This entry searches 10 crystals of three elements for a density of 16.329 g/cm³ within 0.600 g/cm³, calculating one candidate at a time by PBEsol in VASP 6.6.1. The table below gives the known mean atomic mass of all candidates.

| candidate | structure | mean atomic mass (u) |
|---|---|---|
| HfTi7Si8 | Pmmm | 46.1 |
| ZrNb3C4 | Pmmm | 52.2 |
| FePdPt2 | I4/mmm | 138.1 |
| Nb3Al2Mo3 | R32 | 77.6 |
| ZrCu2Sb2 | P-3m1 | 92.4 |
| Pt6WMo2 | C2/m | 171.8 |
| TiGe2O6 | C2/c | 32.1 |
| NiCu3Pt | P3m1 | 88.9 |
| K3CdH5 | I4/mcm | 26.1 |
| Mg6SeS5 | P3m1 | 32.1 |

I choose candidates with the help of earlier results for crystals of three elements: in these, the mean atomic mass and the density mostly rise together, so a higher mean atomic mass points to a higher density. HfTi7Si8 comes first and gives 5.291 g/cm³. Since the result lies below the target, I choose a candidate with a higher mean atomic mass. It is FePdPt2 (138.1 u), and the result is 16.189 g/cm³. This crystal fits 16.329 g/cm³, and it ends the search after two runs.